To establish the pressure that gives Co2NiSi6 (P-3m1) a volume per atom of 11.735 Å³, within 0.040 Å³, a series of r2SCAN calculations is run in VASP 6.6.1. Calculations are available only at 0, 4, 8, 12 and 16 GPa.

Starting at 4 GPa, the calculation gives 12.341 Å³. Pressure lowers the volume per atom, as is known. As the value so far is too high, the search continues with 8 GPa, which produces 12.118 Å³. A linear estimate from the last two runs places the target at about 14.9 GPa. The run is made at 16 GPa, the nearest available setting, and gives 11.728 Å³. This satisfies the tolerance. The search therefore ends, having required three runs in total.